### Biaxial strain in the plane normal to [001] required for a given volume per atom of W (bcc)

The target is a volume per atom of 15.90 Å³ ± 0.04 Å³ for W (bcc). The biaxial strain in the plane normal to [001] is varied, and each setting is evaluated with LDA in the unnamed code. Of all conceivable settings, runs are possible only at -3, -2.5, -2, -1.5, -0.5, 0, +0.5, +1, +1.5, +2 and +3 %.

Starting at +0.5 % gave 15.50 Å³. It is known that stretching a crystal usually gives it more volume. Because the current value is too low, +1.5 % was chosen next, and it yielded 15.70 Å³. The change was in the right direction but insufficient, and +2 % was therefore tried next, yielding 15.79 Å³. A linear estimate from the last two results places the target near +2.61 %. The closest available setting is +3 %, which gave 15.99 Å³. Between +2 % and +3 %, two adjacent settings, the target of 15.90 Å³ is crossed, but neither result is close enough to it. The nearest value is 15.99 Å³, for +3 %. By linear interpolation, the target would be reached at about +2.55 %.